### Dependence of the band gap of ZrSi2PbO8 (Pmmm) on the pressure

Calculations with PBE, performed in GPAW, are used to find the pressure at which ZrSi2PbO8 (Pmmm) has a band gap of 0.64 eV, allowing a deviation of 0.02 eV. Calculations are available only at the settings 0, 2.5, 5, 7.5 and 10 GPa.

The search begins at 0 GPa, where the result is 0.32 eV. The result of the first run, made at an end of the range, is too low. Only settings on one side are left, and 5 GPa comes next, giving 0.49 eV.

A straight line fitted to the previous two runs crosses the target at about 9.4 GPa. The next calculation uses the closest available setting, 10 GPa, and yields 0.65 eV. The result falls within the tolerance, which ends the search after three runs.